Which of 16 elemental crystals has a maximum zone-centre phonon frequency without LO shift of 314 cm⁻¹, to within 20 cm⁻¹, is determined by calculating one candidate after another with PBEsol in VASP 6.6.1. For each candidate, the mean nearest-neighbour distance has been obtained in earlier calculations. These values are collected in the table below.

```
candidate      mean nearest-neighbour distance (Å)
Pt (P6_3/mmc)                                 2.75
Ge (hcp)                                      2.91
Au (R-3m)                                     2.86
Ni (hcp)                                      2.44
K (hcp)                                       4.61
Sm (hcp)                                      3.64
Mo (P6/mmm)                                   2.53
Pb (I4_1/amd)                                 3.18
C (I4/mmm)                                    1.52
Ir (Fd-3m)                                    2.67
Sn (I4_1/amd)                                 3.02
Al (I4_1/amd)                                 2.71
Si (diamond)                                  2.35
Be (hcp)                                      2.21
Cu (Fd-3m)                                    2.47
Pd (hcp)                                      2.72
```

In earlier results for elemental crystals, the mean nearest-neighbour distance and the maximum zone-centre phonon frequency without LO shift mostly change in opposite directions. This relation, limited to elemental crystals, served as a guide in the search.

For Al, the first candidate, the maximum zone-centre phonon frequency without LO shift is calculated to be 287 cm⁻¹.

This result is too low, so a crystal with a smaller mean nearest-neighbour distance is taken next: Ir, with a mean nearest-neighbour distance of 2.67 Å. It gives 327 cm⁻¹.

This crystal is thus the one sought, and no further candidates were calculated. In total, two runs were made.